# Thickness of a film with (11-20) faces and the density of states near the Fermi level of NbWCN (P3m1)

The target was a density of states near the Fermi level of 0.63 states/eV per atom, within 0.01 states/eV per atom, for NbWCN (P3m1), to be reached by choosing the thickness of a film with (11-20) faces. The calculations were done with PBEsol in the unnamed plane-wave code. No runs were possible at settings other than 4.4, 5.8, 7.3 and 8.7 Å.

The first calculation was done at 7.3 Å and gave 0.57 states/eV per atom. Since the result was too low and a single run did not show the direction, 8.7 Å was tried next. The value there was 0.51 states/eV per atom. Reversing direction, the next run was made at 5.8 Å, giving 0.63 states/eV per atom. That value was close enough to 0.63 states/eV per atom, and the search stopped there, having taken three runs.